Which strain along [0001] under uniaxial stress brings the maximum zone-centre phonon frequency without LO shift of InP (wurtzite) to 329.9 cm⁻¹, within 1.0 cm⁻¹, can be answered with PBEsol calculations in GPAW, and that is what was done here. Runs are only possible at 0, +1.5, +3 and +4.5 %, so the answer has to come from one of those settings.

A first calculation at +4.5 % comes out at 307.2 cm⁻¹.
The first run used the setting at the very end of the range, and its result was too low, so the search continued with the settings on the only side left, beginning with +3 %. It gave 314.9 cm⁻¹.
Drawing a straight line through the two most recent points puts the target near +0.1 %, so the next run is at 0 %, the closest setting available, and it yields 329.4 cm⁻¹.
This is close enough to the target of 329.9 cm⁻¹, and the search ends after three runs.